r2SCAN calculations in VASP are used to find the biaxial strain in the (0001) plane that gives CdHgS2 (R3m) a density of 6.138 g/cm³. A result within 0.020 g/cm³ counts as a match. Runs are available only at -2.4, -1.2, 0, +1.2 and +2.4 %.

At 0 %, the first result is 6.066 g/cm³. So far the result is too low. Since stretching a crystal usually lowers its density, the search moves to -2.4 %. The value there is 6.224 g/cm³.

By a straight line through the last two results, the target lies at about -1.1 %. -1.2 % is the nearest setting that can be used. It gives 6.144 g/cm³. This is within the tolerance of the target. The search ends.